The task is to pick, from 12 films with (111) faces, a crystal whose work function is 3.987 eV, give or take 0.090 eV. Each candidate is calculated in turn with r2SCAN, using the unnamed code. Here are the candidates together with their mean nearest-neighbour distances, taken from earlier calculations.

| candidate | crystal structure | film | mean nearest-neighbour distance (Å) |
|---|---|---|---|
| TaCo3(111) | Cu3Au type | 10.4 Å | 2.495 |
| MnPt3(111) | Cu3Au type | 6.8 Å | 2.738 |
| Cu3Au(111) | Cu3Au type | 6.4 Å | 2.583 |
| TiPt3(111) | Cu3Au type | 6.8 Å | 2.702 |
| La3In(111) | Cu3Au type | 8.8 Å | 3.409 |
| Ac3La(111) | Cu3Au type | 15.7 Å | 3.803 |
| ThPb3(111) | – | 11 Å, Pb at the surface | 3.283 |
| Ti3Ag(111) | Cu3Au type | 7.0 Å | 2.852 |
| CoPt3(111) | Cu3Au type | 8.8 Å | 2.678 |
| Rb2SbCl6(111) | Fm-3m | 11.7 Å | 2.738 |
| NbCd3(111) | Cu3Au type | 12.2 Å | 2.961 |
| Pd(111) | fcc | 20.5 Å | 2.761 |

Let us use what is already known about films with (111) faces. For these crystals, earlier results show that a larger mean nearest-neighbour distance mostly comes with a smaller work function, and this helps us decide which candidate to try. First we take Cu3Au(111), for which the work function is 4.975 eV. Since the value exceeds the target, the next candidate should have a larger mean nearest-neighbour distance. The calculation for Ti3Ag(111), whose mean nearest-neighbour distance is 2.852 Å, gives 4.272 eV. If we draw a straight line through the last two results, it reaches the target at a mean nearest-neighbour distance of roughly 2.961 Å. The closest remaining candidate is NbCd3(111) (2.961 Å), which gives 4.130 eV. The result is above the target. Moving to a larger mean nearest-neighbour distance leads to ThPb3(111), whose mean nearest-neighbour distance is 3.283 Å. The calculation gives 3.663 eV. Here the search stops without a result. If we follow the rule that guided it and look at the values gathered so far, the mean nearest-neighbour distance we are after should be between 2.961 Å and 3.283 Å. No untried candidate sits inside those bounds. Of all the crystals we computed in four runs, NbCd3(111) came closest, with a value of 4.130 eV.